Choosing the biaxial strain in the (110) plane for a desired band gap in Ge4SnTe2Se3 (I4mm)

At which biaxial strain in the (110) plane does the band gap of Ge4SnTe2Se3 (I4mm) come to 0.203 eV, within 0.007 eV? This is determined here with PBEsol calculations carried out in VASP. Only the settings -2, 0, +1 and +2 % are available for the runs.

The initial run is made at 0 % and gives 0.181 eV. This is too low, and a single run does not show which way the setting should move, so a second run is made at +2 %. It gives 0.222 eV.

A straight line through the last two results reaches the target at about +1.1 %. The nearest available setting is +1 %, which gives 0.215 eV. Between the neighbouring settings 0 % and +1 %, the result passes through the target of 0.203 eV, but neither setting itself lies within the tolerance. A straight line between their results suggests the target would be reached at about +0.6 %. The closest actual result is that of +1 %, namely 0.215 eV.